The question addressed here is at which strain along [100] under uniaxial stress the minimum direct gap of Y3AlIn4N8 (C222) reaches 0.928 eV, within 0.004 eV, and it is answered by PBEsol calculations in ABINIT 10.8.3. Calculations are available only at 0, +1.5, +3 and +4.5 %, so the answer can be given only in terms of these settings.

At 0 %, the initial run produces 0.886 eV. With the first run at one end of the range producing a value that was too low, only settings lying on one side were left to examine. Of these, +1.5 % came next, and the result was 0.927 eV. No further calculation is required, as this result already lies within the tolerance.